### Using pressure to adjust the Fermi velocity of MgB2 (P6/mmm)

The goal is a Fermi velocity of 8.440 ×10⁵ m/s for MgB2 (P6/mmm), with a tolerance of 0.010 ×10⁵ m/s. We vary the pressure and calculate each case with PBE in VASP 6.6.1. The available settings are limited to 0, 3, 6 and 9 GPa. Other settings cannot be computed.

At 0 GPa, the starting point, the value comes out as 8.348 ×10⁵ m/s. The opening run, at one extreme of the settings, fell short of the target. Because of this, only settings on one side are left. We try 6 GPa next and obtain 8.462 ×10⁵ m/s. One side of the target is covered by 0 GPa, the other by 6 GPa. The next run, at 3 GPa, sits between them and gives 8.406 ×10⁵ m/s. The settings 3 GPa and 6 GPa are neighbours, and the target of 8.440 ×10⁵ m/s lies between their results. Neither result is within the tolerance, though. The closest is 6 GPa, with 8.462 ×10⁵ m/s. A straight line between the two results reaches the target at about 4.8 GPa.